The minimum direct gap of In2SeS (P-6m2) should reach 1.191 eV, within 0.005 eV. The strain along [11-20] under uniaxial stress needed for this is found from HSE06 calculations in PySCF. The geometries used here had been relaxed with PBE+D3(BJ). Calculations are available only at the following settings: -1.5, -1, -0.5 and 0 %.

The search begins at -1.5 %, with a result of 1.225 eV.

A value that is too high at an extreme setting leaves one direction open. The search moves to -1 %, which gives 1.192 eV. With this value inside the tolerance, the search is complete after two runs.